## Finding the share of Nb replaced by Zr that gives Nb2W2Mo (Cm) a wanted distance to the site's neighbours

Our aim is to tune the share of Nb replaced by Zr until the distance to the site's neighbours of Nb2W2Mo (Cm) equals 2.8587 Å within 0.0020 Å, with every step computed using PET-OMat-S in UPET. A run is possible at each of 0, 10, 16.67 and 25 %, and these are the only settings we can use.

The search opens with a run at 16.67 %, and the result is 2.8529 Å. The result is too low, but a single run leaves the direction open. A second calculation at 0 % gives 2.8135 Å. Since the value moved away from the target, we reverse and try 25 %, which gives 2.8598 Å. The result is close enough to the target value of 2.8587 Å to fall within the tolerance, and the search is complete after three runs. An interpolation between the runs places the setting for exactly 2.8587 Å at about 23.67 %.